The task is to find the pressure at which the density of LiBr (rock salt) reaches 3.825 g/cm³, to within 0.030 g/cm³. Calculations with rSCAN in GPAW 26.7.0 are used to answer it. Only the settings 0, 1.5, 3 and 6 GPa are available for calculation.

The first run, at 0 GPa, gives 3.490 g/cm³. The result stands too low, and pressure raises the density. On that basis 3 GPa is chosen next and gives 3.812 g/cm³. This meets the target of 3.825 g/cm³ within tolerance. The search is complete after two runs.